Among 11 crystals that contain zinc, we look for a Young's modulus of 68.6 GPa, allowing 3.0 GPa. Candidates are calculated one after another with PBE in VASP 6.6.1.

The table below lists the mean nearest-neighbour distance for every candidate, taken from earlier calculations.

```
candidate                  mean nearest-neighbour distance (Å)
Y2ZnPt (P4/mmm)                                           3.04
KZnF3 (cubic perovskite)                                  2.24
ZnSnCl6 (R-3)                                             2.49
BaZn2TeC (P3m1)                                           2.43
Ba2ZnHgO4 (P4/mmm)                                        2.20
ZnAlGaSe4 (I-4)                                           2.44
Zn3Au (Cu3Au type)                                        2.80
Sr4MgZnB4O12 (C2/m)                                       1.68
K6ZnTe4 (P6_3mc)                                          3.18
NaZnH3 (cubic perovskite)                                 2.00
ZnPb (CsCl type)                                          3.17
```

We are guided by a trend from earlier results for crystals that contain zinc: a larger mean nearest-neighbour distance mostly comes with a lower Young's modulus.

The first candidate is BaZn2TeC, with a Young's modulus of 47.5 GPa.

The value is too low, and Ba2ZnHgO4, having a smaller mean nearest-neighbour distance of 2.20 Å, is therefore examined. It gives 58.4 GPa.

A linear estimate from the last two points suggests a mean nearest-neighbour distance near 1.98 Å. Of those left, NaZnH3, at 2.00 Å, comes closest and yields 68.7 GPa.

The search ends here, since this crystal is the one that matches 68.6 GPa.